# Finding a crystal with a given mean nearest-neighbour distance among crystals that contain niobium

There are 15 crystals that contain niobium to choose from. The aim is a mean nearest-neighbour distance of 2.7586 Å, within 0.0300 Å. Candidates are calculated one after the other with PBE in VASP. Each candidate is listed with its mean atomic mass, which is known beforehand.

```
candidate   structure  mean atomic mass (u)
NbCuWO6            R3                 48.48
TaNbGaCo3       P-6m2                 86.73
Nb3CN2           Pmmm                 53.12
KNbCdWO6        F-43m                 52.42
TaNbO5           Amm2                 50.55
Zr4HfNb2N7       C2/m                 59.09
NbV2WO8          Pmmm                 42.22
NbGa3          I4/mmm                 75.52
NbW6             Fmmm                170.85
NbMo           P4/mmm                 94.43
Hf3NbFe8         P3m1                 89.59
BaSrNb2O6      P4/mmm                 50.68
NbAl3O7          Cmmm                 25.99
Li3NbS4         P-43m                 30.25
CaSc2NbO6         R32                 31.89
```

Among crystals that contain niobium, a higher mean atomic mass mostly goes with a larger mean nearest-neighbour distance. We use this to guide the search.

A first calculation, for Zr4HfNb2N7, gives a mean nearest-neighbour distance of 2.2431 Å. Too low. We move to a higher mean atomic mass and select NbMo, with 94.43 u. There the value is 2.6774 Å. This is too low. The next candidate should have a higher mean atomic mass. We take NbW6, with a mean atomic mass of 170.85 u. It gives 2.7515 Å. The search is complete after three runs. This is the crystal sought.